The question is which pressure gives ZnPbTeS (P4/mmm) a lattice parameter c of 6.320 Å, to within 0.005 Å. I answered it with optB88-vdW calculations in CP2K 2026.2. Runs are only available at 0, 0.5, 1 and 1.5 GPa.

First run at 0 GPa, result 6.357 Å. Pressure usually shortens the lattice parameters. With the current value too high, that points to 0.5 GPa, and the run there gives 6.320 Å. That meets the target of 6.320 Å within the tolerance, so no further runs are needed.